**Searching crystals of space group P-42m that contain nitrogen for a chosen density**

We look for the crystal among 16 crystals of space group P-42m that contain nitrogen whose density is 3.4 g/cm³, within 0.1 g/cm³, and calculate the density of one candidate at a time with PBEsol in Quantum ESPRESSO. The known mean atomic mass of the candidates is collected in the following table.

```
candidate  mean atomic mass (u)
YGa2InN4                   49.9
YAlGa2N4                   38.9
ScAl2BN4                   20.7
AlGa2AsN4                  37.2
YAl2GaN4                   33.6
Al4As2PN                   37.8
AlGa2SbN4                  43.0
AlGa6InN8                  42.0
ScAl2InN4                  33.7
Y2ScAlN4                   38.2
Ga4As2PN                   59.2
Al2GaInN4                  36.8
B4As2PN                    29.8
Y2ScGaN4                   43.6
ScGa2InN4                  44.4
ScAl2GaN4                  28.1
```

Earlier results for crystals of space group P-42m that contain nitrogen show that those with a higher mean atomic mass mostly have a higher density, and this guides the choice of the next candidate.

The first candidate is YGa2InN4, and its density is 6.0 g/cm³. The value lies above the target, and ScAl2BN4, with a lower mean atomic mass of 20.7 u, comes next. The calculation yields 3.4 g/cm³. This crystal fits the target of 3.4 g/cm³, and the search concludes after two runs in total.